The question was at which biaxial strain in the (0001) plane the mean nearest-neighbour distance of NbCrW2N4 (P3m1) would be 2.1286 Å, with a tolerance of 0.0020 Å. It was answered by runs with PBEsol in the unnamed plane-wave code. At no setting other than -2, -1, 0, +1 and +2 % was a run possible.

At 0 %, the starting point, the result was 2.1198 Å. It was known that stretching a crystal usually moves its atoms apart. As the value was too low, +2 % was chosen next, and it gave 2.1385 Å. The straight line through the two most recent results crossed the target near +0.9 %. At +1 %, the nearest available setting, the result was 2.1290 Å. The target of 2.1286 Å was thereby met within the tolerance, and the search ended after three runs.